# Pressure as a means of setting the lattice parameter a of Zn (hcp)

The following runs, performed with PBEsol in VASP, seek the pressure that brings the lattice parameter a of Zn (hcp) to 2.5442 Å, with a tolerance of 0.0030 Å. Calculations are available only at the following settings: 0, 4, 8 and 12 GPa.

A first calculation at 12 GPa returns 2.5257 Å.

So far the result is too low. It is known that pressure usually shortens the lattice parameters. The search therefore moves to 8 GPa, which yields 2.5450 Å. This meets the target: at 8 GPa the value is 2.5450 Å, after two runs in total.